The goal is a formation energy of −3.7644 eV/atom, within 0.1000 eV/atom, among 11 crystals of two elements. We calculate candidates one by one with PBE in ABINIT. The table lists the mean atomic mass of each candidate, which is already known.

```
candidate           mean atomic mass (u)
HfC (P6_3mc)                       95.25
Al2Sn (I4/mmm)                     57.56
YCl3 (P6_3/m)                      48.81
AgTe (Pnma)                       117.73
AgTe (NiAs type)                  117.73
TiRu (CsCl type)                   74.47
AgTe (zinc blende)                117.73
AuBi2 (fluorite)                  204.98
CaF2 (Pmc2_1)                      26.02
CuAu (WC type)                    130.26
MoN (WC type)                      54.98
```

For crystals of two elements, earlier results link a higher mean atomic mass to a higher formation energy in most cases, and we pick candidates accordingly.

First comes AgTe (NiAs type), with a result of 0.0060 eV/atom.

This is too high, so we move to a crystal with a lower mean atomic mass: CaF2, with 26.02 u. It gives −3.7862 eV/atom.

This crystal meets the target of −3.7644 eV/atom, so the search ends after two runs.